## Setting the lattice parameter b of AlGa6Sb7 (Imm2) through the pressure

For AlGa6Sb7 (Imm2), the aim is to find the pressure at which the lattice parameter b becomes 30.3980 Å, within 0.0500 Å. This was done with CHGNet 0.3.0, using the chgnet package. Keep in mind that we can run it at 0, 1.5, 3 and 6 GPa, and at no other setting.

I started at 0 GPa, which gave 30.7239 Å. The value so far is too high. Since pressure usually shortens the lattice parameters, the next setting belongs on the side that corrects this, so I tried 1.5 GPa, which gives 30.3732 Å. That meets the target within the tolerance, so there was no need to go further. In all, the search used two runs. Between the runs, an interpolation puts exactly 30.3980 Å at about 1.39 GPa.